We look for the thickness of a film with (11-20) faces that brings the minimum direct gap of CdZnS2 (R3m) to 2.036 eV, within 0.030 eV, using PBEsol calculations in Quantum ESPRESSO. We can compute the crystal only at 3.9, 5.9, 7.9 and 9.8 Å.

At 9.8 Å, the calculation returns 1.905 eV.

No setting lies past the first one, and that first run gives a value that is too low. The search therefore turns to the remaining side and tries 7.9 Å, which produces 2.034 eV. This one is within the tolerance, and the search finishes.